Our goal is a mean nearest-neighbour distance of 1.8648 Å for BaO2 (I4/mmm), within 0.0020 Å, and the setting we can change is the strain along [001] under uniaxial stress. We find it by running HSE06 calculations in VASP 6.6.1. It helps to know from the start that runs are possible only at -3, -2, -1 and 0 % and at no setting in between.

As a starting point we choose 0 %, and the calculation gives 1.8770 Å.

The value so far is too high. We know that stretching a crystal usually moves its atoms apart, so the next setting should lie on the side this points to. We try −1 %, which gives 1.8646 Å.

That result lies within the tolerance, and we can stop here. The search took two runs.

An interpolation between the runs places exactly 1.8648 Å at roughly −0.98 %.